## Screening crystals that contain germanium for a target volume per atom

This search covers 15 crystals that contain germanium. The target volume per atom is 12.4 Å³, with a tolerance of 0.4 Å³. One candidate at a time is calculated with MACE-MPA-0, using MACE. For every candidate, the mean atomic mass is known beforehand. The following table gives it.

```
candidate	structure	mean atomic mass (u)
HfSiGe3SnN8	Pm	46.8
PdGe	P2_13	89.5
Zr3GeSn2	Cm	97.3
Ni3Pd3Si2Ge	Pm	69.3
TiNbGe2O8	C222	34.5
Hg2Ge2Sb3P	C2	117.8
Zr3GeO8	C2/m	39.5
BaGeO3	P2_12_12_1	51.6
Ir4Si3Ge	Pm	115.7
Ti4Ni3Si3Ge2	C2	49.8
ZrPdSi2Ge2	C2	66.5
HfNiSiGe	Pmn2_1	84.5
Si3Ge	P3m1	39.2
SiGe7	I-42m	67.1
VGeO4	Cmmm	31.3
```

Within crystals that contain germanium, crystals with a higher mean atomic mass mostly show a larger volume per atom. This comes from earlier results. It guides which candidate we try.

1. First, Ni3Pd3Si2Ge is calculated. Its volume per atom is 13.2 Å³.
2. This is above the target. A lower mean atomic mass should help. SiGe7 has a mean atomic mass of 67.1 u, and its result is 22.9 Å³.
3. SiGe7 did not bring the value closer to the target. The rule of thumb fails in this case. So the mean atomic mass does not settle everything. We go on with the search. Since the result is too high, the next candidate has a lower mean atomic mass. It is VGeO4, whose mean atomic mass is 31.3 u. The calculation gives 10.1 Å³.
4. Drawing a straight line through the two latest results gives a mean atomic mass of about 37.7 u. The nearest candidate left is Si3Ge, with a mean atomic mass of 39.2 u. Its result is 21.2 Å³.
5. A straight line through the last two results puts the target at a mean atomic mass of about 32.9 u. Among the remaining candidates, TiNbGe2O8 comes nearest, at 34.5 u. It gives 12.2 Å³.

The result lies within the tolerance. So this is the crystal sought.